### A wanted formation energy sought among crystals that contain selenium

To identify which of 8 crystals that contain selenium reaches a formation energy of -0.7981 eV/atom, within 0.0200 eV/atom, the candidates are calculated in turn with rev-vdW-DF2 in CP2K 2026.2.

The mean nearest-neighbour distance of each candidate is known from earlier calculations and is listed below.

| candidate | mean nearest-neighbour distance (Å) |
|---|---|
| ZrPtSe3S (P3m1) | 2.5794 |
| TiSeS (P3m1) | 2.4660 |
| TiPtSe2S2 (C2/m) | 2.4745 |
| W2Mo2SeS7 (Cm) | 2.4203 |
| Sn6Te2SeS3 (C2/m) | 2.9745 |
| ZrWSe2S2 (P3m1) | 2.5462 |
| W4Se5S3 (P3m1) | 2.4878 |
| Cd2SeS (P4/nmm) | 2.7322 |

The choice is guided by earlier results for crystals that contain selenium, in which those with a larger mean nearest-neighbour distance mostly have a higher formation energy. As the first candidate, W4Se5S3 is calculated, and its formation energy comes out as -0.7064 eV/atom. The result exceeds the target, and a candidate with a smaller mean nearest-neighbour distance is therefore chosen, namely W2Mo2SeS7 (2.4203 Å). It yields -1.0158 eV/atom. A straight line through the last two results places the target at a mean nearest-neighbour distance of about 2.4678 Å. Of the remaining candidates, TiSeS comes nearest (2.4660 Å) and gives -1.3473 eV/atom. For TiSeS, the value departs from the target against expectation. Evidently more than the mean nearest-neighbour distance matters, and further candidates are calculated. As the value is too low, TiPtSe2S2 is calculated next, its mean nearest-neighbour distance being larger at 2.4745 Å. The result is -0.7995 eV/atom. The target is met by this crystal, so no further candidates are examined.